## Searching crystals of space group P4/mmm that contain oxygen for a crystal with a wanted basal-plane Drude plasma energy

Which of 10 crystals of space group P4/mmm that contain oxygen has a basal-plane Drude plasma energy of 5.307 eV, within 0.100 eV? We calculate the basal-plane Drude plasma energy one candidate at a time with PBEsol in the unnamed plane-wave code.

From earlier calculations, the candidates have the following values of volume per atom.

| candidate | volume per atom (Å³) |
|---|---|
| HfTiCO | 10.750 |
| ZrHfCO | 12.019 |
| SrCuO2 | 12.922 |
| SrLiO2 | 12.966 |
| La2Y2O | 24.633 |
| CaCuO2 | 11.472 |
| SrAgO2 | 14.505 |
| Zr2Hf2O | 17.941 |
| Lu2Y2O | 22.250 |
| Y2Sc2O | 20.831 |

For crystals of space group P4/mmm that contain oxygen, earlier results suggest that the basal-plane Drude plasma energy is mostly lower where the volume per atom is larger, and the search follows this trend.

1. The first result, for La2Y2O, is 4.477 eV.
2. Since the value falls short, we try Y2Sc2O, whose volume per atom is smaller at 20.831 Å³. It gives 3.449 eV.
3. The result for Y2Sc2O breaks the rule of thumb, a reminder that the volume per atom is not the only factor. The search continues. Since the value falls short, we try SrCuO2, whose volume per atom is smaller at 12.922 Å³. It gives 5.045 eV.
4. A straight line through the last two results puts the target at a volume per atom of about 11.624 Å³. The closest remaining candidate is CaCuO2 (11.472 Å³), which gives 5.315 eV.

This is the crystal we were after, which completes the search.